### Screening crystals of three elements for a target maximum zone-centre phonon frequency without LO shift

This search covers 10 crystals of three elements. The target maximum zone-centre phonon frequency without LO shift is 379 cm⁻¹, with a tolerance of 8 cm⁻¹. One candidate at a time is calculated with Stillinger-Weber, using LAMMPS. The following table gives one known value per candidate, the mean atomic mass.

| candidate | mean atomic mass (u) |
|---|---|
| ZnCd7Se8 (P3m1) | 92.8 |
| Zn7Se3S4 (R3m) | 58.8 |
| Zn4TeS3 (P-4m2) | 60.7 |
| Zn5Te4Se (Cm) | 91.6 |
| Zn3Te2Se (P6_3mc) | 88.4 |
| Zn5Hg3S8 (P3m1) | 74.1 |
| Cd6TeS5 (C2) | 80.2 |
| HgZnTe2 (P6_3mc) | 130.3 |
| CdHg4Se5 (Imm2) | 131.0 |
| ZnHg3Te4 (P-4m2) | 147.2 |

Within crystals of three elements, crystals with a higher mean atomic mass mostly show a lower maximum zone-centre phonon frequency without LO shift. This comes from earlier results. It guides which candidate we try. The first crystal tried is Zn4TeS3. The result is 452 cm⁻¹. The value is too high. We therefore choose a crystal with a higher mean atomic mass. That crystal is Zn3Te2Se, with 88.4 u. It gives 310 cm⁻¹. A straight line through the last two results puts the target at a mean atomic mass of about 74.9 u. Among the remaining candidates, Zn5Hg3S8 comes nearest, at 74.1 u. It gives 455 cm⁻¹. By a straight line through the last two results, the target lies near a mean atomic mass of 81.6 u. We take Cd6TeS5, whose mean atomic mass of 80.2 u is closest among those left. It gives 374 cm⁻¹. With 374 cm⁻¹, Cd6TeS5 lies within the tolerance. The search ends after four runs.